For ZnAlGaS4 (I-4), the pressure is sought at which the lattice parameter a equals 5.1512 Å to within 0.0030 Å. The runs were made in GPAW with LDA. Only the settings 0, 0.5, 1 and 2 GPa are available for the runs.

A first run was made at 0 GPa, giving 5.1843 Å. With the value so far being too high, the search is moved towards 0.5 GPa, because pressure usually shortens the lattice parameters. This run gives 5.1668 Å.

Drawing a straight line through the last two results gives about 0.95 GPa for the target. At 1 GPa, the nearest setting available, 5.1500 Å was found. As the target is reached within the tolerance, the search is stopped. Three runs were made in all.